# Screening crystals that contain tin for one particular density

The task is to find, among 11 crystals that contain tin, one with a density of 2.92 g/cm³, give or take 0.20 g/cm³. Each candidate is calculated in turn with revTPSS in VASP 6.6.1. We already know the mean atomic mass of all candidates. Here it is:

| candidate | structure | mean atomic mass (u) |
|---|---|---|
| Sn3Te2Se | P-3m1 | 115 |
| CdSnAs2 | P-4m2 | 95 |
| Ge2SnPb | R3m | 118 |
| Fe3Sn | Cu3Au type | 72 |
| HfSnO4 | I4_1/amd | 60 |
| Na6CdSn2 | C2/m | 54 |
| Au5Sn | R32 | 184 |
| AgSn | P4mm | 113 |
| HfSnO4 | P-4m2 | 60 |
| SnO2 | P6_3/mmc | 50 |
| CdCuSnO3 | Pmm2 | 57 |

Earlier results for crystals that contain tin show a pattern. Those with a higher mean atomic mass mostly have a higher density. That helps steer the search.

1. First up is HfSnO4 (P-4m2), with a result of 8.88 g/cm³.
2. The result is too high. The next pick is SnO2, with a lower mean atomic mass of 50 u. It returns 2.86 g/cm³.

It lies within the tolerance, so this is the crystal that was sought. The search took two runs.